The target is a longitudinal speed of sound of 5.18 km/s for CdO (rock salt), with a tolerance of 0.06 km/s. The setting varied is the share of Cd replaced by Zn. Each run uses r2SCAN in the unnamed code. Calculations are available only at 0, 25, 50, 75 and 100 %.

A first calculation at 25 % yields 5.43 km/s.

The result is too high. A single run cannot show the direction. The next run is at 0 %, and it gives 5.19 km/s. The tolerance is met. The search took two runs in total.